Which of 11 crystals that contain barium has a Young's modulus of 183.2 GPa, within 6.0 GPa? The Young's modulus is calculated with SevenNet-0 in SevenNet 0.13.0 for one candidate at a time. The formation energy of every candidate is known from previous calculations and is collected in the following table.

| candidate | structure | formation energy (eV/atom) |
|---|---|---|
| BaPbSeS | R3m | −1.33 |
| Ba2SrCaAg4Bi4 | C2/m | −0.64 |
| Ba3Al2SnO8 | Cm | −2.52 |
| BaSrZr2O6 | Pmm2 | −3.25 |
| BaTiTe3 | P6_3/mmc | −1.16 |
| Ba3Cu3SiGe2 | R32 | −0.37 |
| Ba2ReGeO6 | P-3m1 | −2.09 |
| BaSrHfTiO6 | Amm2 | −3.28 |
| BaCaSn2O6 | Amm2 | −2.19 |
| BaCaPt3O8 | R3m | −1.29 |
| Ba2Cu3AgO4 | C2/m | −1.33 |

The choice of candidates rests on earlier results for crystals that contain barium: in these, a higher formation energy usually comes with a lower Young's modulus. Ba3Al2SnO8 is taken first, with a result of 114.4 GPa. To raise the value, a crystal with a lower formation energy is needed. BaSrHfTiO6, with −3.28 eV/atom, gives 186.1 GPa. It is thus the crystal that was looked for.